Target: longitudinal speed of sound equal to 3.918 km/s within 0.080 km/s, among 16 crystals that contain arsenic. Method MACE-MPA-0, code MACE, one candidate per run.

For reference, here is the volume per atom of every candidate, taken from earlier calculations:

\begin{tabular}{lr}
\hline
candidate & volume per atom (Å³) \\
\hline
In4CdAs4Se (R3m) & 29.85 \\
Nb2AsP (Pmm2) & 16.52 \\
MgGeSbAs (Ama2) & 28.98 \\
GaIn2SbAs2 (I-4m2) & 29.80 \\
BeCdSn2As4 (I-42m) & 25.73 \\
Ga6Sb5As (Cm) & 28.79 \\
Al2GaBAs4 (Pmm2) & 21.06 \\
AlGaInSb2As (C222) & 23.91 \\
GaIn2As2P (P3m1) & 26.72 \\
Al4SbAs3 (Amm2) & 24.73 \\
GaIn5As5N (Cm) & 25.99 \\
Al3Ga4As6P (I-4m2) & 23.10 \\
Ga4SbAsP2 (Cm) & 23.64 \\
GaInBiAs (Cm) & 31.34 \\
Eu2Rh4Si3As (Amm2) & 17.79 \\
GaInSbAs (Pmm2) & 29.80 \\
\hline
\end{tabular}

Among crystals that contain arsenic, a larger volume per atom has mostly gone with a lower longitudinal speed of sound in earlier results, so the search uses that. The first run, for Ga4SbAsP2, gives 4.744 km/s. Too high, so next a crystal with a larger volume per atom: GaIn2As2P (26.72 Å³), which gives 4.286 km/s. From a straight-line estimate the target should lie at a volume per atom of about 29.19 Å³. Next is MgGeSbAs (28.98 Å³), giving 3.667 km/s. Linear estimate from the last two points: volume per atom about 28.06 Å³. Nearest candidate left: Ga6Sb5As at 28.79 Å³. Result: 3.973 km/s. This crystal meets the target within the tolerance. Total: four runs.